Among 12 crystals of space group Cm, the aim is to find a crystal with a band gap of 3.1 eV, within 0.1 eV. The calculations use PBEsol in ABINIT 10.8.3 and treat one candidate at a time. Values of the formation energy for all candidates come from earlier calculations and are shown here.

```
candidate    formation energy (eV/atom)
Sc2TiSiO7                        −3.308
Si5GeSnC5                         0.233
Al3Ga3Sb2P4                      −0.338
In4SbAs2P                        −0.143
Al4GaSb5                         −0.119
GaIn4Sb3P2                       −0.096
Al4SbAs2P                        −0.358
Al2GaAsP2                        −0.471
GaIn2N3                          −0.181
Ga4SbAs2P                        −0.253
NaLiMgGeO4                       −2.090
Sc2Sn2Te4Se                      −0.806
```

Since earlier results for crystals of space group Cm show that those with a higher formation energy mostly have a smaller band gap, the formation energy of each candidate offered a guide to where its band gap would lie.

In4SbAs2P is calculated first. Its band gap is 0.0 eV.

The result is too low. Turning to a lower formation energy, the next candidate is NaLiMgGeO4 (−2.090 eV/atom), which gives 3.1 eV.

The search ends here, as this crystal is the one that was looked for.